## Finding a target band gap among crystals with the zinc-blende structure

The task is to find, among 11 crystals with the zinc-blende structure, a crystal with a band gap of 5.8 eV, within 0.1 eV. We calculate the band gap for one candidate after another, with rev-vdW-DF2 in CP2K. Each candidate comes with a known mean atomic mass, listed here.

```
candidate  mean atomic mass (u)
BSb                       66.28
TiGe                      60.25
LiCl                      21.20
HgTe                     164.09
NbC                       52.46
GaN                       41.87
CdTe                     120.00
AlP                       28.98
AgCl                      71.66
GaSb                      95.74
MoC                       53.98
```

For crystals with the zinc-blende structure, earlier results suggest a simple trend: the mean atomic mass and the band gap tend to move in opposite directions, so a higher mean atomic mass mostly means a smaller band gap. We let this trend guide the search.

Our starting candidate is BSb. Its band gap turns out to be 0.8 eV.

The result is below the target. We therefore choose a candidate with a lower mean atomic mass, namely AlP at 28.98 u, and obtain 1.7 eV.

We are below the target, and a crystal with a lower mean atomic mass comes next: LiCl, at 21.20 u. Its result is 5.8 eV.

The result lies within the tolerance, which makes this the crystal sought. No further candidates need to be checked.